**Crystals of space group Pmc2_1 screened for volume per atom**

Which of 13 crystals of space group Pmc2_1 has a volume per atom of 7.92 Å³ within 0.60 Å³? Candidates are calculated one after the other with PBEsol in VASP. Candidates and their known mean atomic masses:

| candidate | mean atomic mass (u) |
|---|---|
| NiPdPtSi | 97.07 |
| Ca2AgBiO4 | 57.63 |
| Hg2SeS | 128.05 |
| GaBPN | 31.38 |
| MnFeH2O4 | 22.10 |
| InAgSnO4 | 57.91 |
| BaNa2CdSb2 | 89.87 |
| Zn2SeS | 60.45 |
| ZrCoGe2 | 73.85 |
| ZrAsP | 65.71 |
| HfTiO4 | 48.39 |
| NbWO5 | 50.96 |
| Cd2SeS | 83.96 |

For crystals of space group Pmc2_1, earlier results indicate that a higher mean atomic mass mostly goes with a larger volume per atom. The next candidate is chosen on this basis.

InAgSnO4 is calculated first and gives 12.99 Å³. Too high. Moving to a lower mean atomic mass, the next run is GaBPN (mean atomic mass 31.38 u), with a result of 11.70 Å³. Since the value is above the target, MnFeH2O4 is chosen next for its lower mean atomic mass of 22.10 u. It yields 8.00 Å³. The crystal therefore matches the target, and no further candidates are needed.